The task is to find the biaxial strain in the (001) plane that brings the minimum direct gap of NaLaZr2O6 (I-42m) to 3.655 eV. A deviation of up to 0.020 eV is accepted. We use PBE in VASP. We can compute results at -3, -1.5, 0, +1.5 and +3 %, and at no other setting.

The search begins at 0 %, with a result of 3.750 eV. This lies above the target. To learn which way to go, a second run follows at +1.5 %. It yields 3.657 eV. This meets the target of 3.655 eV within the tolerance. The search ends after two runs.